Here the aim is to adjust the biaxial strain in the (001) plane until the mean nearest-neighbour distance of V6Cu2CO (P4/mmm) comes within 0.001 Å of 2.102 Å. Each run is a calculation with PET-OMAD-S in UPET. Only the settings -1.5, 0, +1.5 and +3 % are available for the calculations.

A first calculation is made at -1.5 %. The result is 2.072 Å. The current value is too low. From physics we expect the following: stretching a crystal usually moves its atoms apart. Following this, we continue with +1.5 % and obtain 2.094 Å.

A straight line through the last two results reaches the target at about +2.6 %. The nearest available setting is +3 %, which gives 2.102 Å. The result meets the target of 2.102 Å within the tolerance, and no further runs are needed.

The table below lists all the runs described above, in the order in which they were carried out.

<table>
<tr><th>strain (%)</th><th>mean nearest-neighbour distance (Å)</th></tr>
<tr><td>-1.5</td><td>2.072</td></tr>
<tr><td>1.5</td><td>2.094</td></tr>
<tr><td>3</td><td>2.102</td></tr>
</table>